The aim is to find which of 8 crystals of space group Fmm2 has a density of states near the Fermi level of 1.123 states/eV per atom, within 0.020 states/eV per atom. The density of states near the Fermi level is calculated for one candidate at a time with PBEsol in SIESTA. The calculations used crystal structures that had been relaxed beforehand with PBE.

The following table gives the known mean atomic mass of each candidate.

```
candidate  mean atomic mass (u)
Nb2WMo2                     112
FeNi3B2                      42
CoPd3B2                      67
Mn3CoB2                      41
Fe3CoB2                      41
Fe2CoNiB2                    42
W3Si5Ge                      85
CoNi3B2                      43
```

Among crystals of space group Fmm2, a higher mean atomic mass has mostly come with a lower density of states near the Fermi level in earlier results. The search used this to decide which candidate to try.

The first candidate is Fe2CoNiB2, and its density of states near the Fermi level comes out as 0.947 states/eV per atom. Since the value is too low, the next candidate is Mn3CoB2, with a lower mean atomic mass of 41 u. Its result is 1.123 states/eV per atom. The result matches the target of 1.123 states/eV per atom within the tolerance, so this crystal is the one sought.